This entry tracks a search for the thickness of a hydrogen-capped film with (11-20) faces that brings the ionisation energy of SiGe (P-3m1) to 4.757 eV, within 0.030 eV, using PBE calculations in CP2K 2026.2. Calculations are available only at the following settings: 5.9, 7.9, 9.9 and 11.9 Å.

The first run, at 9.9 Å, gives 4.577 eV.

The result lies below the target. To learn which way to move, a second run was made at 7.9 Å, and it gives 4.756 eV. The search is finished: the result lies within the tolerance, reached in two runs.